### Share of Co replaced by Ru as a control on the volume per atom of Co5Mo3 (R32)

Using PBEsol in VASP, we searched for the share of Co replaced by Ru giving a volume per atom of 13.955 Å³ for Co5Mo3 (R32), to within 0.100 Å³. The search was limited to the settings for which runs were possible, namely 0, 20, 60, 80 and 100 %.

The first run, at 60 %, gave 13.373 Å³. The result fell short of the target. To find the direction, a second run followed at 100 %, which gave 14.329 Å³.

From a straight line through the last two points, the target lay at about 84 %. The run at 80 %, the nearest setting, gave 13.971 Å³. It was within the tolerance, so the search stopped there.